Matching a desired mean nearest-neighbour distance across crystals of space group I4_1/amd

Among 12 crystals of space group I4_1/amd, we searched for one with a mean nearest-neighbour distance of 2.771 Å, within 0.050 Å, calculating one candidate at a time with the unnamed code at the HSE06 level. The table below gives the known mean atomic mass for all candidates.

| candidate | mean atomic mass (u) |
|---|---|
| SrAg2S2 | 73.5 |
| Sn | 118.7 |
| Sb | 121.8 |
| Cu2PbO2 | 73.3 |
| BiVO4 | 54.0 |
| CaHfN2 | 61.6 |
| ScVO4 | 26.6 |
| LaGe2 | 94.7 |
| LaSi2 | 65.0 |
| MgHfN2 | 57.7 |
| WB | 97.3 |
| SrCu2O2 | 49.3 |

Earlier results for crystals of space group I4_1/amd show that those with a higher mean atomic mass mostly have a larger mean nearest-neighbour distance. This guides the choice among the candidates. The search starts with LaSi2, which yields a mean nearest-neighbour distance of 2.590 Å. The value lies below the target, and the next candidate, SrAg2S2, has a higher mean atomic mass of 73.5 u. It yields 2.506 Å. The value for SrAg2S2 departs further from the target, against the expected trend, so the mean atomic mass is evidently not the only factor. Since the result falls short of the target, we moved to a higher mean atomic mass and calculated LaGe2 (94.7 u), obtaining 2.783 Å. Since this lies within the tolerance, this crystal is the one that was looked for, and three runs were needed in all.